The change in volume per atom across gold-doped crystals: a search for a set value

Which of 11 gold-doped crystals has a change in volume per atom of 1.6 %, within 0.1 %, is determined by calculating the change in volume per atom of one candidate at a time with PBEsol in the unnamed code.

The table below lists the distance to the site's neighbours of each candidate, taken from earlier calculations.

\begin{tabular}{lrrr}
\hline
candidate & crystal structure & defect & mean distance to neighbours (Å) \\
\hline
ThOs2Si2 & I4/mmm & Au-doped, cell of 25 atoms & 2.5215 \\
CaCdGeP2 & P6\_3mc & Au-doped, cell of 30 atoms & 2.4373 \\
V3Pd & Pm-3n & Au-doped, cell of 32 atoms & 2.6829 \\
SnPbSe2 & P1 & Au-doped, cell of 24 atoms & 2.9172 \\
ZnCdSi2As4 & I-4 & Au-doped, cell of 64 atoms & 2.5133 \\
ZnCu2GeTe4 & I-4 & Au-doped, cell of 40 atoms & 2.6660 \\
Zn3CdHg4Te8 & R3m & Au-doped, cell of 48 atoms & 2.6838 \\
Hf3N4 & I-43d & Au-doped, cell of 28 atoms & 2.4126 \\
MgZn6Te2Se5 & R3m & Au-doped, cell of 42 atoms & 2.6536 \\
ZrO2 & P4\_2/nmc & Au-doped, cell of 48 atoms & 1.9987 \\
Sn2Pb4Te5Se & P3m1 & Au-doped, cell of 36 atoms & 3.0189 \\
\hline
\end{tabular}

Within gold-doped crystals, earlier results associate a larger distance to the site's neighbours mostly with a smaller change in volume per atom, which guides the choice.

Au-doped V3Pd is calculated first. Its change in volume per atom is 0.5 %. Since the value falls short of the target, the search moves to a smaller distance to the site's neighbours and takes Au-doped CaCdGeP2 (2.4373 Å). Its result is −1.1 %. Against the rule of thumb, Au-doped CaCdGeP2 lies further from the target than the previous candidate. The distance to the site's neighbours is therefore not the only factor, and the search goes on. As the result lies below the target, Au-doped ZrO2 is chosen next for its smaller distance to the site's neighbours of 1.9987 Å. It yields 2.0 %. Since the value exceeds the target, the search moves to a larger distance to the site's neighbours and takes Au-doped Hf3N4 (2.4126 Å). Its result is 1.6 %. This meets the target: Au-doped Hf3N4 gives 1.6 %, after four runs.